Which of the 10 films with (110) faces has a band gap of 4.813 eV, to within 0.200 eV? The band gap is calculated for one candidate at a time with r2SCAN in the unnamed plane-wave code.

The mean nearest-neighbour distance of each candidate is known from earlier calculations and is listed below.

| candidate | crystal structure | film | mean nearest-neighbour distance (Å) |
|---|---|---|---|
| TiCo2Hg(110) | Heusler | 6.4 Å | 2.45 |
| PdPt2(110) | I4/mmm | 5.9 Å | 2.72 |
| LaNbO4(110) | C2/c | 9.8 Å | 1.95 |
| ScN(110) | zinc blende | 5.1 Å | 2.04 |
| ThSiO4(110) | – | 13 Å, O at the surface | 1.75 |
| TiAlRu2(110) | P4/mmm | 6.4 Å | 2.56 |
| TiRu2Si(110) | Heusler | 10.5 Å | 2.54 |
| SrCaTe2(110) | P4/mmm | 9.7 Å | 3.22 |
| HfO2(110) | Pca2_1 | 7.2 Å | 2.02 |
| Fe3Co5Pt2(110) | – | 10 Å, Pt at the surface | 2.41 |

Among films with (110) faces, a larger mean nearest-neighbour distance has mostly gone with a smaller band gap in earlier results. The search uses this to decide which candidate to try.

1. For the first candidate, TiCo2Hg(110), the result is 0.000 eV.
2. Since the value is too low, ThSiO4(110) is tried next because of its smaller mean nearest-neighbour distance of 1.75 Å. Its result is 4.821 eV.

This crystal meets the target of 4.813 eV, which concludes the search after two runs.